Using VASP at the LDA level, I search 10 crystals of the CsCl type for a maximum zone-centre phonon frequency without LO shift of 241 cm⁻¹, with a tolerance of 5 cm⁻¹, calculating one candidate at a time.

The volume per atom of each candidate is known from earlier calculations and is listed in the table below.

| candidate | volume per atom (Å³) |
|---|---|
| TmCd | 24.07 |
| LaMg | 28.72 |
| TmZn | 20.41 |
| MnRh | 12.88 |
| TiCu | 13.58 |
| TmHg | 23.60 |
| InRh | 15.87 |
| NbV | 15.05 |
| GdAg | 22.66 |
| MgPd | 15.00 |

For crystals of the CsCl type, earlier results indicate that the maximum zone-centre phonon frequency without LO shift is mostly lower where the volume per atom is larger. This guides my choice. The first candidate is TmHg, for which I obtain 92 cm⁻¹. The result falls short of the target. I therefore choose MnRh, whose volume per atom is smaller at 12.88 Å³, and obtain 240 cm⁻¹. This crystal matches the target of 241 cm⁻¹ within the tolerance, so it is the one I was looking for. The search took two runs.